We want the band gap of Ge3SnO8 (C2/m) to be 1.357 eV, within 0.006 eV, and vary the strain along [100] under uniaxial stress to get there. The calculations use PBEsol in CP2K. These values rest on structures relaxed earlier with r2SCAN. Only the following settings can be run: -2, -1, 0, +1 and +2 %.

The first run, at 0 %, gives 1.259 eV. Too low. One run alone does not tell which way to move, so a second run follows at +2 %, giving 1.229 eV.

That moved away from the target. Going the other way, to −1 %, gives 1.297 eV. The last step went the right way but not far enough, so the next run is at −2 %, further on. It gives 1.354 eV. Since this lies within the tolerance, the setting is accepted and the search ends.